This workflow looks for the thickness of a film with (100) faces that brings the minimum direct gap of ZnGeN2 (Pna2_1) to 1.118 eV, allowing a deviation of 0.010 eV, and answers the question with PBEsol calculations in Quantum ESPRESSO. The available settings are 5.4, 8.2, 10.9 and 13.6 Å, and runs at any other setting are not possible.

A first calculation at 5.4 Å yields 1.667 eV.
With the starting setting at the edge of what is available and its result above the target, the search can only proceed in one direction. It moves to 10.9 Å, where the calculation returns 1.142 eV.
Since the last change helped but fell short, the setting is pushed further to 13.6 Å. The result there is 1.113 eV.
This result lies within the tolerance around the target of 1.118 eV, so the search stops here after three runs.